Among 10 crystals of space group Fm-3m that contain sulfur, the aim was to find one with a volume per atom of 23.62 Å³ within 0.30 Å³. The volume per atom was calculated for one candidate at a time with PBE in GPAW 26.7.0.

The mean atomic mass was already known for every candidate and is listed below.

```
candidate	mean atomic mass (u)
ScTaGe2S6	56
Cs2TaVS6	69
Mg2ScTaS6	47
Ba3WS6	79
Ba2ZnSO6	47
Sr2CoWS6	61
Cs2TaNbS6	73
K2TaNbS6	54
La2TiGaS6	59
Cs2TaBiS6	85
```

The choice was guided by earlier results for crystals of space group Fm-3m that contain sulfur, in which a higher mean atomic mass mostly went with a larger volume per atom.

The initial candidate, Ba2ZnSO6, gave a volume per atom of 12.43 Å³.

The result was too low, so a crystal with a higher mean atomic mass was chosen next: Cs2TaBiS6, with a mean atomic mass of 85 u. It gave 28.74 Å³.

A straight line through the last two results placed the target at a mean atomic mass of about 73 u. Of the remaining candidates, Cs2TaNbS6 came closest (73 u) and gave 24.04 Å³.

From the last two results, a straight line indicated a mean atomic mass of about 72 u. Of the crystals not yet calculated, Cs2TaVS6 (69 u) was closest and gave 23.00 Å³.

The search ended without a match. From the results obtained and the rule that guided the search, the mean atomic mass of the wanted crystal was expected to lie between 69 u and 73 u, but none of the untried candidates fell in that range. The closest result was that of Cs2TaNbS6, at 24.04 Å³.